Tuning the change in volume per atom of ScTaO4 (P-4m2) by pressure

Which pressure gives ScTaO4 (P-4m2) a change in volume per atom of -3.792 %, within 0.200 %? Runs with LDA in GPAW settle it. The available settings are 2.5, 5, 7.5 and 10 GPa, and no others can be run.

Starting at 7.5 GPa gives -3.201 %. The value is above the target. With one run the direction is unknown, so a second run follows at 2.5 GPa. It gives -1.140 %.

A straight line through the two latest runs points to about 8.9 GPa. The run at 10 GPa, closest to it, gives -4.139 %. Between 7.5 GPa and 10 GPa the result crosses -3.792 %, yet neither setting lands within the tolerance. No setting in between is available. The nearest result is -4.139 %, from 10 GPa. Interpolating linearly gives about 9.1 GPa.